The aim of this search is the strain along a shortest lattice vector under uniaxial stress that brings the band gap of SnO (single layer) to 2.88 eV within 0.01 eV. All runs use PBEsol in VASP. I have set up calculations at 0, +1, +2 and +4 % only. Settings between these values are not possible.

I started at 0 %, which gives 2.98 eV. Since the first value, taken at one end of the available settings, was too high, the remaining candidates all lie on a single side. Next comes +2 %, and it gives 2.94 eV. From a straight line through the two most recent points, the target should be near +5.0 %. Running at +4 %, the closest available setting, gives 2.87 eV. This result lies within the tolerance, and I ended the search at this point.

The following table gathers the runs discussed above, listed in the sequence in which I performed them.

| strain (%) | band gap (eV) |
|---|---|
| 0 | 2.98 |
| 2 | 2.94 |
| 4 | 2.87 |